For SiO2 (P3_221), we look for the biaxial strain in the (0001) plane that brings the volume per atom to 13.633 Å³, to within 0.040 Å³, using PBE calculations in the unnamed plane-wave code. Runs can be done only at 0, +1, +2 and +3 %, and at no other settings.

The search opens with a run at 0 %. The result is 13.378 Å³.

+1 % comes next, because the value is too low and stretching a crystal usually gives it more volume. This run gives 13.623 Å³. This result is within tolerance, and the search is done.